### Locating a specified change in volume per atom among point defects in crystals that contain selenium

For 11 point defects in crystals that contain selenium, the change in volume per atom is calculated with rev-vdW-DF2 in Quantum ESPRESSO 7.5, candidate by candidate, until one reaches -1.211 % within 0.200 %.

Values of the distance to the site's neighbours, known from earlier calculations, are available for every candidate:

| candidate | crystal structure | defect | mean distance to neighbours (Å) |
|---|---|---|---|
| Mo4Te7Se | P3m1 | Sb-doped, cell of 36 atoms | 2.7375 |
| HfPtSe4 | P-3m1 | 25% Sb | 2.6573 |
| ZrWTe3Se | P3m1 | Sb-doped, cell of 24 atoms | 2.9601 |
| TiMoSe4 | P-6m2 | 25% Nb | 2.5782 |
| WMoSe4 | P-6m2 | 25% Sb | 2.8713 |
| GeSnSeS | Pmn2_1 | 25% Sb | 2.9416 |
| TaMoSeS3 | P3m1 | 16.7% As | 2.8030 |
| GeSb2Se4 | R3m | 6.25% I | 3.2099 |
| ZnSnTeSe | P3m1 | Al-doped, cell of 32 atoms | 2.5704 |
| CrWSe4 | P-6m2 | Te-doped, cell of 24 atoms | 2.7229 |
| Mo2Te3Se | P3m1 | P-doped, cell of 24 atoms | 2.4264 |

Earlier results for point defects in crystals that contain selenium show that those with a larger distance to the site's neighbours mostly have a larger change in volume per atom. The search uses this to choose the next candidate.

The first candidate is WMoSe4 with 25% Sb, with a change in volume per atom of 3.469 %.

To lower the result, the search moves to a smaller distance to the site's neighbours, choosing P-doped Mo2Te3Se (2.4264 Å). Its result is -1.264 %.

The result is close enough to the target, and the search stops at this crystal.